### Search among crystals that contain boron for a target minimum direct gap

Among 11 crystals that contain boron, a crystal with a minimum direct gap of 2.1 eV, within 0.1 eV, is sought. Each minimum direct gap comes from a PBE calculation in Quantum ESPRESSO, done one candidate after another. Structures used here come from an earlier relaxation with r2SCAN.

Below, the known mean atomic mass is given for each candidate.

```
candidate  structure  mean atomic mass (u)
MgB2C2          Pnnm                 13.99
Sc5BN6           R32                 26.64
Al2BAs3         P3m1                 48.26
GaB2PN2         P3m1                 25.06
InB5N6            Cm                 21.08
AlB2PN2         P3m1                 17.93
Sc2BN3        P6_3mc                 23.79
B4PN3             Cm                 14.53
In5BN6            R3                 55.75
In2BN3        P6_3mc                 47.08
Al2BN3        P6_3mc                 17.80
```

For crystals that contain boron, earlier results indicate that the minimum direct gap is mostly smaller where the mean atomic mass is higher, which informs the choice of candidate.

In5BN6 is the first candidate. Its minimum direct gap is 0.2 eV. Since the result is too low, Sc5BN6 is chosen for its lower mean atomic mass (26.64 u). It gives 2.1 eV. With the target of 2.1 eV met within the tolerance, this crystal is the one that was looked for.